At what pressure does the volume per atom of WMoTe4 (Cm) reach 23.8 Å³, within 0.1 Å³? Calculations with PBE+D3(BJ) in VASP were used to find out. Bear in mind that we can only look at 0, 1, 2, 3 and 4 GPa, since those are the settings for which runs can be done here.

At 0 GPa, the starting point, the result is 24.4 Å³. The value so far is too high. Since pressure lowers the volume per atom, the next setting to try is 1 GPa, which gives 23.9 Å³. That is close enough to the target of 23.8 Å³, and the search ends.